Goal: a maximum zone-centre phonon frequency without LO shift of 371 cm⁻¹, within 20 cm⁻¹, among 8 crystals of three elements. Method r2SCAN+D4, program unnamed, one crystal per run.

Volume per atom for each candidate, from earlier calculations:

| candidate | volume per atom (Å³) |
|---|---|
| ZnCd2S3 (Imm2) | 23.01 |
| CsS2O6 (R-3m) | 11.00 |
| Al3BAs4 (P-43m) | 20.24 |
| RbCdF3 (cubic perovskite) | 17.11 |
| Al3InAs4 (P-43m) | 23.90 |
| Au2SO4 (Fddd) | 16.16 |
| Al3BN4 (P-43m) | 9.16 |
| Al3BP4 (P-43m) | 17.98 |

Guide for the search: in earlier results for crystals of three elements, maximum zone-centre phonon frequency without LO shift mostly falls as volume per atom rises, a larger volume per atom going with a lower maximum zone-centre phonon frequency without LO shift. Start with Al3BAs4: 527 cm⁻¹. Too high, so the search moves to a larger volume per atom. Al3InAs4, with 23.90 Å³, gives 372 cm⁻¹. This is the crystal sought. Search closed.